Searching films with (11-20) faces for a crystal with a target surface energy

I wanted to find which of 14 films with (11-20) faces has a surface energy of 0.76 J/m², within 0.10 J/m², calculating the surface energy for one candidate at a time with r2SCAN in the unnamed plane-wave code. I start from the mean nearest-neighbour distance of the candidates, which earlier calculations have already determined. The values are listed below.

| candidate | crystal structure | film | mean nearest-neighbour distance (Å) |
|---|---|---|---|
| MgPb(11-20) | R-3m | 8.9 Å | 3.054 |
| ScInS2(11-20) | P6_3/mmc | 7.3 Å | 2.584 |
| Ti2CS(11-20) | P6_3/mmc | 7.9 Å | 2.163 |
| TaWC(11-20) | P3m1 | 6.1 Å | 2.089 |
| Zn2BeSe2S(11-20) | P3m1 | 9.5 Å | 2.253 |
| ScInCu(11-20) | P6_3/mmc | 6.7 Å | 2.711 |
| V6Mo(11-20) | R-3 | 16.7 Å | 2.503 |
| GeSn3C2(11-20) | P3m1 | 3.8 Å | 2.164 |
| ZrTiN2(11-20) | R-3m | 7.8 Å | 2.082 |
| KYS2(11-20) | R-3m | 8.1 Å | 2.761 |
| Y2ScAlO6(11-20) | P-6m2 | 7.1 Å | 1.964 |
| NiAs(11-20) | NiAs type | 7.3 Å | 2.326 |
| BP(11-20) | wurtzite | 6.3 Å | 1.892 |
| TiMo3C2N2(11-20) | P-3m1 | 7.1 Å | 2.069 |

To choose among the candidates, I rely on earlier results for films with (11-20) faces, which show that those with a larger mean nearest-neighbour distance mostly have a lower surface energy.

I began with MgPb(11-20), whose surface energy I calculated as 0.55 J/m². Since the value falls short of the target, I took KYS2(11-20), whose mean nearest-neighbour distance is smaller at 2.761 Å. The result was 0.74 J/m². This is the crystal the search was meant to find, and no further candidates need checking.